### Dependence of the density of GeO2 (rutile) on strain along [110] under uniaxial stress

At which strain along [110] under uniaxial stress does the density of GeO2 (rutile) come to 6.13 g/cm³, within a tolerance of 0.01 g/cm³? This is established through calculations with rigid-ion Morse using LAMMPS. For this purpose, computations are limited to the values -2, -1, 0, +1 and +2 %.

The search begins at 0 %, where the result is 6.16 g/cm³. The result so far is too high. The relation that stretching a crystal usually lowers its density determines the side on which the search continues, and the calculation at +2 % yields 6.08 g/cm³. Drawing a straight line through the two most recent runs gives an estimate of about +0.8 %. Of the available settings, +1 % lies nearest, and the run there gives 6.12 g/cm³. This agrees with the target within the tolerance, so no further calculation is required.

The runs described above are listed in the following table in the order in which they were carried out.

```
strain (%)  density (g/cm³)
0                      6.16
2                      6.08
1                      6.12
```